## Films that contain selenium selected by their ionisation energy

Using r2SCAN+D3(BJ)-ATM in the unnamed code, we calculate the ionisation energy of 12 films that contain selenium one at a time until one reaches 5.0 eV, within 0.1 eV. Earlier calculations give the band gap of each candidate, as listed in the following table.

```json
[
  {"candidate": "RuPSe(010)", "crystal structure": "P2_1/c", "film": "5.9 Å", "band gap (eV)": 0.36},
  {"candidate": "SrAlGaSe4(100)", "crystal structure": "P4/nbm", "film": "15.3 Å", "band gap (eV)": 2.50},
  {"candidate": "Zr5Si5Se4O16(001)", "crystal structure": "–", "film": "13 Å, Se at the surface", "band gap (eV)": 0.70},
  {"candidate": "Bi2SeO6(110)", "crystal structure": "Ccce", "film": "10.7 Å", "band gap (eV)": 3.20},
  {"candidate": "In2AgAsSe2(100)", "crystal structure": "I-4m2", "film": "4.3 Å", "band gap (eV)": 0.59},
  {"candidate": "InAgSe2(110)", "crystal structure": "I-42d", "film": "10.7 Å", "band gap (eV)": 1.35},
  {"candidate": "Nb2Se3(010)", "crystal structure": "P2_1/m", "film": "5.2 Å", "band gap (eV)": 0.36},
  {"candidate": "CuBSe2(110)", "crystal structure": "I-42d", "film": "9.3 Å", "band gap (eV)": 1.34},
  {"candidate": "Sr3Ca3Ti6Se4O14(100)", "crystal structure": "–", "film": "8 Å, Se at the surface", "band gap (eV)": 1.18},
  {"candidate": "Na2Nb2SeO5(10-11)", "crystal structure": "–", "film": "9 Å, Se at the surface", "band gap (eV)": 2.80},
  {"candidate": "Rb2Se(110)", "crystal structure": "antifluorite", "film": "23.0 Å", "band gap (eV)": 2.00},
  {"candidate": "AlCuSe2(110)", "crystal structure": "I-42d", "film": "6.0 Å", "band gap (eV)": 0.92}
]
```

The choice of candidates is guided by earlier results for films that contain selenium, in which a larger band gap usually came with a higher ionisation energy.

The search starts with Bi2SeO6(110), whose ionisation energy is found to be 6.8 eV.

This is too high, so a crystal with a smaller band gap is chosen next: InAgSe2(110), with a band gap of 1.35 eV. It gives 5.9 eV.

Being above the target, this result leads us to In2AgAsSe2(100), which has a smaller band gap of 0.59 eV. The calculation returns 4.8 eV.

A straight line through the last two results puts the target at a band gap of about 0.73 eV. Among the remaining candidates, Zr5Si5Se4O16(001) comes nearest, at 0.70 eV, and it gives 5.0 eV.

That crystal meets the target within the tolerance, so the search concludes here, having taken four runs.